The aim here is to find the share of As replaced by P for which GaAlAs2 (Pmc2_1) has a lattice parameter b of 6.840 Å, within 0.003 Å, using GFN1-xTB calculations in tblite. Runs are limited to 0, 25, 50 and 75 %, and no intermediate settings are available.

Starting at 25 %, we obtain 6.873 Å. The value exceeds the target. Since one run alone does not indicate the direction, we try 0 % next and obtain 6.905 Å. Drawing a straight line through the two most recent points gives about 51 % for the target. The closest setting we can use is 50 %, and it yields 6.849 Å. This step went the right way without reaching the target. Continuing in the same direction to 75 % gives 6.839 Å. The deviation from the target is now within the tolerance. In all, four runs were made.